**Control of volume per atom in GeSnSb4Se8 (Cm) by strain along [100] under uniaxial stress**

For GeSnSb4Se8 (Cm), the strain along [100] under uniaxial stress is sought at which the volume per atom equals 29.302 Å³ to within 0.008 Å³. Each run uses PBE in VASP. The available settings are limited to 0, +0.5, +1 and +1.5 %.

The search begins at 0 %, with a result of 29.248 Å³. The value so far is too low. Since stretching a crystal usually gives it more volume, the next setting is +0.5 %, which gives 29.297 Å³. The target value 29.302 Å³ is reached within the tolerance, which ends the search.